To identify which of 15 crystals with the wurtzite structure has a band gap of 8.4 eV within 0.3 eV, we compute the band gap of individual candidates sequentially with r2SCAN in VASP. The crystal structures were relaxed beforehand with PBEsol.

The following table gives the known mean atomic mass for all candidates.

| candidate | mean atomic mass (u) |
|---|---|
| AlSb | 74.4 |
| MnTe | 91.3 |
| LuSe | 127.0 |
| HgSe | 139.8 |
| AlP | 29.0 |
| CdO | 64.2 |
| ZnTe | 96.5 |
| AlN | 20.5 |
| AlAs | 51.0 |
| AgBr | 93.9 |
| BeO | 12.5 |
| MgTe | 76.0 |
| LiCl | 21.2 |
| PtSi | 111.6 |
| NbN | 53.5 |

Earlier results for crystals with the wurtzite structure show that those with a higher mean atomic mass mostly have a smaller band gap. This tendency guides the choice of candidates.

1. For the first candidate, NbN, the calculation yields 0.0 eV.
2. The value lies below the target. The next candidate, BeO, has a lower mean atomic mass of 12.5 u and gives 8.5 eV.

Its result meets the target of 8.4 eV, so this is the crystal that was looked for.